For Sn2PbSe2S (P-3m1), the density should reach 6.75 g/cm³, give or take 0.01 g/cm³. The setting varied is the biaxial strain in the (11-20) plane, and each run uses optB86b-vdW in VASP. Runs are available only at the following settings: -3.6, -2.4, -1.2 and 0 %.

The first calculation is done at 0 % and comes out at 6.55 g/cm³.

The value so far is too low. Since stretching a crystal usually lowers its density, the next setting to try is -1.2 %, and it gives 6.64 g/cm³.

A linear estimate based on the last two runs suggests -2.7 %. Since -2.4 % is the nearest setting available, that is where the next run goes. It gives 6.75 g/cm³.

This result is close enough to the target of 6.75 g/cm³, and the search stops after three runs.